# The mean nearest-neighbour distance of Ti3SnS8 (P-4m2) as a function of pressure

Calculations with PBE, run in VASP, were set up to find the pressure at which the mean nearest-neighbour distance of Ti3SnS8 (P-4m2) reached 2.356 Å, give or take 0.004 Å. Only a fixed set of settings was available for the simulations: 0, 5, 10 and 20 GPa.

A first calculation at 0 GPa yielded 2.432 Å. The value so far was too high. Since pressure usually brings the atoms closer together, the next run used 5 GPa, which gave 2.412 Å. A straight line through the last two runs reached the target at about 19.0 GPa. The nearest available setting was 20 GPa, which gave 2.355 Å. This result fell within the tolerance, so no further runs were needed. In all, the search took three runs.

For reference, the runs appear below in the sequence in which they were performed.

```
pressure (GPa)  mean nearest-neighbour distance (Å)
0                                             2.432
5                                             2.412
20                                            2.355
```